Of 10 crystals that contain magnesium, which reaches a mean nearest-neighbour distance of 2.0569 Å, within 0.0400 Å? Calculations with SG4 in VASP answer this, one candidate at a time. The following table gives the known mean atomic mass of each candidate.

| candidate | mean atomic mass (u) |
|---|---|
| MgZnCd2O4 (Amm2) | 47.3 |
| MgTe (NiAs type) | 76.0 |
| MgHgTe2 (P-4m2) | 120.0 |
| MgGa2O4 (spinel) | 32.5 |
| MgAl2O4 (spinel) | 20.3 |
| MgGeSb2 (I-42d) | 85.1 |
| Mg2AlGa3O8 (R-3m) | 29.5 |
| MgBe7C4 (P-43m) | 11.3 |
| Mg5ZnTe6 (P-31m) | 79.4 |
| Mg3HgTe4 (P-43m) | 98.0 |

Among crystals that contain magnesium, those with a higher mean atomic mass have mostly had a larger mean nearest-neighbour distance in earlier results, and the search uses this. The search starts with MgGeSb2, which gives 2.6816 Å. The value lies above the target, so MgGa2O4 is chosen for its lower mean atomic mass, 32.5 u. It yields 1.9788 Å. The result lies below the target, so MgZnCd2O4 is tried next, as its mean atomic mass is higher (47.3 u). It gives 2.0350 Å. This is within the tolerance, and the search stops at this crystal after three runs.